We calculate the basal-plane lattice thermal conductivity at 300 K of 11 crystals of space group I-4m2 with PET-OMat-S in UPET, one candidate at a time, until one comes within 3.0 W/(m K) of 19.1 W/(m K).

From earlier calculations, the Debye temperature of every candidate is already known:

| candidate | elastic Debye temperature (K) |
|---|---|
| In3SbP2 | 236.6 |
| In2BP3 | 353.7 |
| GaIn2Bi3 | 147.3 |
| Al3As2P | 422.9 |
| TiSiO4 | 743.4 |
| AlGa2In2As5 | 281.5 |
| ZnCd2Te2Se | 178.7 |
| AlIn2N3 | 472.4 |
| B3PN2 | 1316.6 |
| AlGa2As2P | 363.9 |
| MgZn2SeS2 | 313.7 |

Earlier results for crystals of space group I-4m2 show that those with a higher Debye temperature mostly have a higher basal-plane lattice thermal conductivity at 300 K. This guides which candidate to try next. To begin, we calculate Al3As2P and obtain 49.9 W/(m K). That is too high, so we move to a crystal with a lower Debye temperature: In3SbP2, at 236.6 K. It gives 12.3 W/(m K). Going by a straight line through the last two points, the target should sit at a Debye temperature of about 270.3 K. The best match still available is AlGa2In2As5, with 281.5 K. Its result is 17.3 W/(m K). That matches 19.1 W/(m K) within the tolerance, so this crystal is the one, found after three runs.